The search seeks, among 11 crystals of four elements, one with an effective electron mass of 0.12 mₑ to within 0.03 mₑ, calculating each candidate in turn with GLLB-SC in GPAW. Structural relaxation preceded the calculations and was done with PBEsol.

Earlier calculations provide the minimum direct gap for every candidate, as shown below.

| candidate | structure | minimum direct gap (eV) |
|---|---|---|
| MgCd2Te2Se | P3m1 | 2.0 |
| Cd5TeSe2S2 | Imm2 | 1.1 |
| LiBiTeSe | Pmn2_1 | 1.8 |
| ZnCdMo2O8 | P2 | 4.0 |
| Sr2HfSnO6 | P4/mmm | 5.5 |
| BaZrCl2O2 | P4mm | 4.5 |
| Mg2SiSnN4 | I-4 | 4.2 |
| Si3Ge2SnN8 | C2/m | 2.9 |
| RbLiTa2O6 | R32 | 4.7 |
| Zn3CdSeS3 | Pm | 2.9 |
| SrAlGeH | P3m1 | 2.1 |

Candidates are selected according to a trend among crystals of four elements: earlier results show that a larger minimum direct gap mostly goes with a larger effective electron mass.

The first candidate, Mg2SiSnN4, gives an effective electron mass of 0.30 mₑ. The value is too high. Si3Ge2SnN8 is calculated next, because its minimum direct gap of 2.9 eV is smaller. The result is 0.36 mₑ. Si3Ge2SnN8 moves the result away from the target, so more than minimum direct gap matters. To lower the result, SrAlGeH, with a smaller minimum direct gap of 2.1 eV, is calculated next: 0.25 mₑ. From the last two results, a linear estimate gives a minimum direct gap of about 1.2 eV. The closest candidate left is Cd5TeSe2S2 (1.1 eV), which gives 0.11 mₑ. This crystal meets the criterion, and the search concludes after four runs.